The aim is to identify which of 8 crystals that contain strontium has a Drude plasma energy of 4.869 eV, within 0.100 eV. The Drude plasma energy is calculated for one candidate at a time, using PBE in GPAW 26.7.0. Values of the volume per atom from earlier calculations are available for each candidate and are shown in the table below.

| candidate | structure | volume per atom (Å³) |
|---|---|---|
| SrCaCd2 | Heusler | 31.1 |
| SrAl4 | I4/mmm | 22.4 |
| SrGa4 | I4/mmm | 22.0 |
| Sr2CdHg | Heusler | 33.2 |
| SrAl2Si2 | P-3m1 | 22.8 |
| SrCd | CsCl type | 33.7 |
| SrAl2Ga2 | P-3m1 | 24.8 |
| SrAl2Ge2 | P-3m1 | 23.7 |

Earlier results for crystals that contain strontium show that those with a larger volume per atom mostly have a higher Drude plasma energy. This relation is used to guide the choice of candidates.

For SrAl2Ge2, the first crystal considered, the calculation gives 1.572 eV. This is too low, so a crystal with a larger volume per atom is chosen next: SrCd, with a volume per atom of 33.7 Å³. It gives 4.829 eV. The value agrees with the target of 4.869 eV within the tolerance, so this crystal is the one being looked for.